## Finding the pressure at which TiCoAs (half-Heusler) reaches a given volume per atom

Which pressure gives TiCoAs (half-Heusler) a volume per atom of 14.28 Å³, within 0.04 Å³? Runs with PBE in Quantum ESPRESSO settle the question. Calculations are available only at the following settings: 0, 2.5, 5 and 10 GPa.

The first run, at 0 GPa, gives 14.72 Å³. Because pressure lowers the volume per atom and the value so far is too high, 2.5 GPa is the setting to try next. It gives 14.51 Å³.

By a linear estimate, the target lies at about 5.2 GPa. The next run uses the nearest available setting, 5 GPa, and gives 14.30 Å³. The value falls inside the tolerance around the target, 14.28 Å³, and the search ends.

The table lists each of these runs in sequence.

```
pressure (GPa)	volume per atom (Å³)
0	14.72
2.5	14.51
5	14.30
```